# Target minimum direct gap within crystals that contain oxygen

Using r2SCAN+D4 in the unnamed plane-wave code, candidates from 11 crystals that contain oxygen are calculated in turn to find a minimum direct gap of 3.0 eV, within 0.1 eV.

Earlier calculations give the formation energy of every candidate:

<table>
<tr><th>candidate</th><th>formation energy (eV/atom)</th></tr>
<tr><td>Ga2O3 (R-3c)</td><td>-2.130</td></tr>
<tr><td>In2O3 (C2/m)</td><td>-1.807</td></tr>
<tr><td>AlGaO3 (R-3)</td><td>-2.743</td></tr>
<tr><td>H3C4O (P2_1/c)</td><td>-0.164</td></tr>
<tr><td>LuGaO3 (R-3)</td><td>-2.941</td></tr>
<tr><td>Ba2Cu2O3 (C2/m)</td><td>-1.835</td></tr>
<tr><td>LiAlO2 (R-3m)</td><td>-3.012</td></tr>
<tr><td>Ga2O3 (Cmcm)</td><td>-1.871</td></tr>
<tr><td>H8C13O (P2/c)</td><td>-0.088</td></tr>
<tr><td>BaSrO4 (Cmmm)</td><td>-2.101</td></tr>
<tr><td>LaCuO2 (R-3m)</td><td>-2.513</td></tr>
</table>

The choice follows earlier results for crystals that contain oxygen: those with a higher formation energy mostly have a smaller minimum direct gap.

The first candidate is Ga2O3 (R-3c). Its minimum direct gap comes out as 3.9 eV. The value lies above the target. A higher formation energy is called for, and In2O3, at -1.807 eV/atom, gives 1.4 eV. Following a straight line through the last two results, a formation energy of about -2.014 eV/atom should fit. BaSrO4, with -2.101 eV/atom, is the nearest remaining and gives 3.1 eV. Close enough to 3.0 eV, so this crystal is the one looked for.